We are looking among 12 films with (100) faces for one with a work function of 6.6 eV, give or take 0.1 eV. Candidates are calculated one by one with PBE in VASP 6.6.1.

Earlier calculations give the following mean nearest-neighbour distance for each candidate.

```
candidate,crystal structure,film,mean nearest-neighbour distance (Å)
ZrNiSi2(100),Pmn2_1,5.8 Å,2.4522
Na2La2Sb2O(100),Imm2,7.0 Å,2.6773
PdPtSi2(100),Pmn2_1,5.3 Å,2.4007
LiAl3(100),–,"10 Å, Al at the surface",2.8031
PtIrO4(100),P-42_1m,6.9 Å,1.9653
CoPtSiGe(100),P2_1,9.6 Å,2.3834
FeNi3(100),Pmmn,6.1 Å,2.4617
MgW(100),Cmmm,8.4 Å,2.6969
VWN2(100),Imm2,8.5 Å,2.0621
CuSe2(100),Pnnm,10.1 Å,2.4075
Ni2SiGe(100),P2_1,14.0 Å,2.3601
TaInS2O2(100),Cmmm,10.1 Å,2.1342
```

Among films with (100) faces, those with a larger mean nearest-neighbour distance mostly have a smaller work function, judging by earlier results. That shapes which candidate we try.

Our first run is on VWN2(100), which gives 4.5 eV. That is too low, so we move to a crystal with a smaller mean nearest-neighbour distance: PtIrO4(100), at 1.9653 Å. It gives 6.6 eV. Done. PtIrO4(100) gives 6.6 eV, close enough to 6.6 eV, and it took two runs.